In this exercise, the electron affinity of 12 films with (110) faces is calculated one candidate at a time, using PBE+D3(BJ) in CP2K 2026.2, until one comes within 0.1 eV of 4.7 eV. Structural relaxation was done beforehand, with PBEsol. From previous calculations we already know the band gap of each candidate. These values are collected in the following table.

```
candidate      crystal structure    film  band gap (eV)
In2Si2O7(110)               C2/m  15.6 Å           2.29
Mg3ZnO4(110)              P4/mmm   6.3 Å           2.32
Rb4HCl3(110)              P4/mmm   6.5 Å           3.14
GaP(110)             zinc blende   9.6 Å           0.94
MgS(110)               rock salt   5.5 Å           0.50
Ca2ZnN2(110)              I4/mmm  10.0 Å           0.98
GaCuSe2(110)               I-42d   7.9 Å           1.19
LiAgTe(110)         half-Heusler   4.6 Å           1.48
LiZnN(110)          half-Heusler   8.6 Å           0.65
BAs(110)             zinc blende  16.9 Å           0.32
AgGaS2(110)                I-42d   4.0 Å           2.56
BP(110)              zinc blende   6.4 Å           0.67
```

In earlier results for films with (110) faces, crystals with a larger band gap have usually had a smaller electron affinity. The search makes use of this trend.

1. Our first candidate, LiAgTe(110), gives 2.9 eV.
2. Since the value is too low, we try BAs(110), whose band gap is smaller at 0.32 eV. The result is 4.7 eV.

This is the crystal we were looking for, so the search stops here.